Screening crystals that contain nickel by mean nearest-neighbour distance

The task: find, among 10 crystals that contain nickel, a crystal whose mean nearest-neighbour distance equals 2.3433 Å to within 0.0080 Å. MACE-MPA-0 calculations in MACE 0.3.16 handle one candidate at a time.

We start from the known mean atomic mass of all candidates:

| candidate | mean atomic mass (u) |
|---|---|
| FeCo3Ni3Pt (P-4m2) | 75.48 |
| Nb2Co2NiPtSi4 (C222) | 66.98 |
| Hf2NiIr (P4/mmm) | 151.97 |
| Co2Ni3Cu (Cm) | 59.58 |
| LaCoNi4 (Cmmm) | 72.10 |
| Co2Ni6Pd3Pt (Pmm2) | 82.03 |
| NiPdRu2Si2 (P-6m2) | 70.57 |
| ZnNi (CsCl type) | 62.04 |
| Co2NiRuSi8 (Pmmm) | 41.86 |
| Al8CoNi4Pt (P2/m) | 50.33 |

Among crystals that contain nickel, a higher mean atomic mass mostly goes with a larger mean nearest-neighbour distance, according to earlier results. This guides our choice of candidates. We start with ZnNi, which gives 2.5030 Å. The value lies above the target, so the next candidate has a lower mean atomic mass: Co2NiRuSi8 at 41.86 u, giving 2.3386 Å. This meets the target 2.3433 Å, so this crystal is the one we look for. The search ends after two runs.